### Selecting among crystals of space group P2/m by longitudinal speed of sound

Calculations with PET-MAD-S 1.6+D3(BJ) in UPET are run on one candidate at a time to find which of 10 crystals of space group P2/m has a longitudinal speed of sound of 10.5 km/s, within 0.3 km/s. For each candidate, the mean nearest-neighbour distance is already available from earlier calculations and is collected in the table that follows.

| candidate | mean nearest-neighbour distance (Å) |
|---|---|
| ZrHf3Sn4S16 | 2.55 |
| ScAg2SbS4 | 2.66 |
| ScAg2BiS4 | 2.68 |
| YSc5N6 | 2.24 |
| ZrSi3O8 | 1.80 |
| ScAg2AsS4 | 2.63 |
| Si3GeO8 | 1.78 |
| YSc2AlN4 | 2.20 |
| YSc2InN4 | 2.28 |
| Zr3HfSn4S16 | 2.56 |

Since earlier results for crystals of space group P2/m show that those with a larger mean nearest-neighbour distance mostly have a lower longitudinal speed of sound, the mean nearest-neighbour distance served as a guide in choosing the next candidate.

The search begins with ScAg2SbS4, and the calculation gives 4.3 km/s. That result is too low, so the next candidate is a crystal with a smaller mean nearest-neighbour distance: ZrSi3O8, whose mean nearest-neighbour distance is 1.80 Å. It gives 10.4 km/s. This crystal is therefore the one the search was looking for, found after two runs.